### Selection of films with (010) faces that contain tellurium by electron affinity

This memo describes a search among 13 films with (010) faces that contain tellurium for one with an electron affinity of 4.183 eV, within 0.030 eV. Candidates are calculated one by one with HSE06@PBE in GPAW 26.7.0. The calculations were performed on structures that had been relaxed beforehand with PBE. The following table summarises the band gap of the candidates, taken from earlier calculations.

```
candidate            crystal structure                     film  band gap (eV)
Ge2SnTe3(010)                       Cm                    6.5 Å          0.839
TlAgTe(010)                       Pnma                    9.9 Å          1.808
Cd3Te2Se(010)                     Imm2                    6.9 Å          2.158
Ge2SnTe2Se(010)                     Cm                    4.2 Å          1.184
TeO2(010)                   P2_12_12_1                    5.1 Å          4.467
Ge2Sn2Te3Se(010)                    Cm                    8.6 Å          1.028
Zn2Cd2Hg2Te3S3(010)                  –    9 Å, S at the surface          1.241
Zn3Te2S(010)                        Cm                    6.3 Å          2.386
ZnCd3Te2Se2(010)                    Cm                    8.9 Å          2.091
K6Au6Ge3Te4Se8(010)                  –  10 Å, Te at the surface          2.014
Zn4TeSeS2(010)                      Cm                    6.1 Å          2.978
AlAgTeSe(010)                       Cc                   13.2 Å          2.293
Ge2TeS(010)                         Cm                    8.1 Å          1.463
```

Earlier results for films with (010) faces that contain tellurium show that those with a larger band gap mostly have a smaller electron affinity. This guides the choice of the next candidate.

1. A first calculation, for K6Au6Ge3Te4Se8(010), gives 3.561 eV.
2. Since the result falls short of the target, the next candidate should have a smaller band gap. This is Ge2SnTe3(010) (0.839 eV), which gives 4.183 eV.

This is the crystal that was sought, and the search ends.